Screening films that contain indium for a given electron affinity

Which of 17 films that contain indium has an electron affinity of 4.47 eV, within 0.05 eV? The electron affinity is calculated with PBEsol in VASP 6.6.1, one candidate at a time.

Table of band gaps for the candidates, taken from earlier calculations:

```json
[
  {"candidate": "YAlInN3(11-20)", "crystal structure": "P3m1", "film": "8.1 Å", "band gap (eV)": 0.83},
  {"candidate": "ScGaIn2N4(010)", "crystal structure": "–", "film": "9 Å, Ga at the surface", "band gap (eV)": 0.27},
  {"candidate": "Ga2In3Sb5(100)", "crystal structure": "C2", "film": "15.1 Å", "band gap (eV)": 0.54},
  {"candidate": "AlGaInP3(010)", "crystal structure": "Imm2", "film": "9.9 Å", "band gap (eV)": 0.85},
  {"candidate": "AlIn2Sb2P(11-20)", "crystal structure": "P3m1", "film": "4.4 Å", "band gap (eV)": 1.46},
  {"candidate": "AlIn2P3(100)", "crystal structure": "I-4m2", "film": "8.1 Å", "band gap (eV)": 1.20},
  {"candidate": "GaInBP3(11-20)", "crystal structure": "P3m1", "film": "7.5 Å", "band gap (eV)": 0.87},
  {"candidate": "GaIn4As5(11-20)", "crystal structure": "R3m", "film": "8.5 Å", "band gap (eV)": 0.90},
  {"candidate": "In2CuAgTe2Se2(100)", "crystal structure": "C2", "film": "15.2 Å", "band gap (eV)": 0.69},
  {"candidate": "GaIn2P3(11-20)", "crystal structure": "P3m1", "film": "8.1 Å", "band gap (eV)": 1.25},
  {"candidate": "GaIn2AsN2(11-20)", "crystal structure": "P3m1", "film": "3.6 Å", "band gap (eV)": 1.46},
  {"candidate": "InBAsP(11-20)", "crystal structure": "P3m1", "film": "3.7 Å", "band gap (eV)": 1.01},
  {"candidate": "Ga3InAs2P2(010)", "crystal structure": "Cm", "film": "10.0 Å", "band gap (eV)": 0.81},
  {"candidate": "AlInSbP(11-20)", "crystal structure": "R3m", "film": "4.3 Å", "band gap (eV)": 1.58},
  {"candidate": "GaInCu2O4(11-20)", "crystal structure": "P-3m1", "film": "6.3 Å", "band gap (eV)": 0.54},
  {"candidate": "InBSbN(11-20)", "crystal structure": "P3m1", "film": "7.2 Å", "band gap (eV)": 0.20},
  {"candidate": "Sc3AlInN5(010)", "crystal structure": "Imm2", "film": "6.7 Å", "band gap (eV)": 0.86}
]
```

Earlier results for films that contain indium show that those with a larger band gap mostly have a smaller electron affinity. Used this to choose the next candidate.

For GaIn2AsN2(11-20), taken first, the calculated electron affinity is 3.84 eV. Going to a smaller band gap because the value is too low: AlGaInP3(010), band gap 0.85 eV, result 4.47 eV. This is the crystal sought (target 4.47 eV). Search stopped after two runs.